Among 10 crystals that contain titanium, one with a band gap of 4.22 eV, within 0.10 eV, was sought. Candidates were calculated one after another with r2SCAN, using GPAW 26.7.0.

The following table gives the known mean atomic mass of each candidate.

```
candidate	structure	mean atomic mass (u)
ZrTiO4	P-4m2	33.8
ZrTiC2	P4/mmm	40.8
ZrTi2Pb3O9	Cm	63.5
Ti4TeS3	P-6m2	51.9
Cs2TiAg2Te4	P4_2/mcm	115.5
SrTiO3	I4/mcm	36.7
Ti3NbMo4	P4/mmm	77.5
Sc2Ti2O7	C2/m	27.1
Hf4TiSi5	Immm	90.2
Ba4TiTa2FeO12	I4/mmm	60.3
```

Among crystals that contain titanium, a higher mean atomic mass had mostly gone with a smaller band gap in earlier results. The choice was guided by this. The first candidate was ZrTiC2, whose band gap came out as 0.00 eV. Since the value fell short of the target, the next candidate was Sc2Ti2O7, with a lower mean atomic mass of 27.1 u. Its result was 4.18 eV. This crystal matched the target of 4.22 eV, and the search was ended after two runs.